Search over share of Se replaced by S for a wanted lattice parameter a of BiSbTe2Se (single layer)

This workflow looks for the share of Se replaced by S that brings the lattice parameter a of BiSbTe2Se (single layer) to 4.2026 Å, allowing a deviation of 0.0020 Å, and answers the question with PBEsol calculations in VASP 6.6.1. The available settings are 0, 25, 50, 75 and 100 %, and runs at any other setting are not possible.

At 75 %, the starting point, the result is 4.1850 Å. This is too low, and a single run does not show which way the setting should move, so a second run follows at 25 %. It gives 4.2040 Å. The value is close enough to the target, and the workflow ends the search at this point. If the results are interpolated, exactly 4.2026 Å corresponds to a setting of about 28.7 %.